Target maximum zone-centre phonon frequency without LO shift among crystals of space group I4_1/amd

Among 9 crystals of space group I4_1/amd, the workflow seeks one with a maximum zone-centre phonon frequency without LO shift within 30.0 cm⁻¹ of 942.7 cm⁻¹, calculating the maximum zone-centre phonon frequency without LO shift with r2SCAN in the unnamed plane-wave code for one candidate at a time. Each candidate's volume per atom, as obtained in earlier calculations, is given here.

\begin{tabular}{lr}
\hline
candidate & volume per atom (Å³) \\
\hline
BaCu2O2 & 16.47 \\
LaGe2 & 24.11 \\
PaBr4 & 32.17 \\
TiO2 & 11.40 \\
SrAg2S2 & 23.88 \\
TaGaO4 & 11.03 \\
ScVO4 & 11.72 \\
LaVO4 & 15.20 \\
HfSiSe4 & 24.57 \\
\hline
\end{tabular}

Within crystals of space group I4_1/amd, candidates with a larger volume per atom have mostly shown a lower maximum zone-centre phonon frequency without LO shift in earlier results, which directs the selection.

1. The search starts with BaCu2O2, whose maximum zone-centre phonon frequency without LO shift comes out as 612.2 cm⁻¹.
2. Too low. A candidate with a smaller volume per atom is next, TaGaO4 (11.03 Å³), which gives 947.5 cm⁻¹.

This crystal is the match, found after two runs.